The aim was to find the share of Sn replaced by Ge that brings the transverse speed of sound of SiSn (zinc blende) to 3.450 km/s, within a tolerance of 0.050 km/s, on the basis of r2SCAN calculations carried out in VASP. Runs can be carried out only at 0, 25, 50, 75 and 100 %, with no intermediate settings.

Starting at 25 %, we obtain 3.242 km/s. This is too low, and since a single run does not show which direction to take, a second run was made at 0 %, giving 3.075 km/s. The linear estimate based on the last two runs is about 56 %, and the closest setting that can be used, 50 %, gives 3.455 km/s. Since this is within the tolerance, the search is complete after three runs.